### Search over biaxial strain in the (110) plane for a chosen in-plane stress of PbSe (rock salt)

Search over biaxial strain in the (110) plane for PbSe (rock salt): the in-plane stress should come to 0.88 GPa within 0.20 GPa. Calculations: PET-OMAD-S, UPET. Only the settings -2.4, -1.2, +1.2 and +2.4 % are open for runs.

First run at −1.2 %: −1.03 GPa.

The value so far is too low. Since more stretching needs more tensile stress, the next setting is +1.2 %, which gives 0.93 GPa.

This is within the tolerance, so the search ends.

By interpolation, 0.88 GPa exactly would fall at about +1.14 %.